The question is which biaxial strain in the (0001) plane gives MoTeSe (P-6m2) a volume per atom of 22.39 Å³, with a tolerance of 0.04 Å³. LDA calculations in CP2K settle it. Runs are restricted to 0, +0.75, +1.5 and +2.25 %, and the search is confined to these settings.

Starting at 0 %, the result is 22.16 Å³.

It is known that stretching a crystal usually gives it more volume. Because the current value is too low, the next run used +0.75 % and obtained 22.41 Å³.

That result is within the tolerance, and the search stops after two runs.